# Volume per atom of BaSnS2 (P2_1/c) as a function of share of Sn replaced by Pb

Calculations with PET-OMat-S in UPET 0.3.1 are used to find the share of Sn replaced by Pb that gives BaSnS2 (P2_1/c) a volume per atom of 31.803 Å³, with a tolerance of 0.020 Å³. Runs are available at 0, 25, 50, 75 and 100 % and at no intermediate or further settings.

The first run, at 0 %, gives 31.006 Å³. With the first run at the edge of the range giving too low a value, the search could only move in one direction. 25 % was therefore used next and gave 31.323 Å³. The last step went in the right direction but not far enough, so the next run is at 75 %. It gives 31.808 Å³. The result is within the tolerance, which ends the search. In total, three runs were needed. By interpolation between the runs, the value 31.803 Å³ corresponds to about 74.5 %.